**Setting the lattice parameter a of NaAu2Br2Cl (P3m1) by pressure**

This search uses PBE in VASP 6.6.1 to find out at which pressure the lattice parameter a of NaAu2Br2Cl (P3m1) comes to 4.181 Å, within 0.004 Å. For this, the options are 0, 0.5, 1 and 2 GPa, with nothing outside that list.

The search opens with a run at 0 GPa. The result is 4.230 Å. The current value is too high. It is known that pressure usually shortens the lattice parameters, so 1 GPa is the sensible next setting. It gives 4.180 Å. Close enough to 4.181 Å, so no further runs are needed.